The search described here concerns the thickness of a film with (100) faces at which the minimum direct gap of InCd2CuS4 (I-42m) attains 2.00 eV, allowing a deviation of 0.03 eV. It relies on calculations with HSE06, run in VASP. The crystal structures used in these calculations had previously been relaxed with r2SCAN. Calculations can be performed only at the following settings: 5.6, 8.5, 11.3 and 14.1 Å.

The starting point is 14.1 Å, which gives 1.87 eV.
The search began at the edge of the range of settings, where the computed value proved too low. All remaining candidates lie on a single side, and among them 8.5 Å is examined next, with a result of 2.17 eV.
The target is enclosed by the values obtained at 8.5 Å and 14.1 Å. A run at 11.3 Å, situated between the two, produces 1.98 eV.
This value lies within the tolerance, and the search concludes.

The runs described above are listed in the following table in the order in which they were carried out.

```
thickness (Å)  minimum direct gap (eV)
14.1                              1.87
8.5                               2.17
11.3                              1.98
```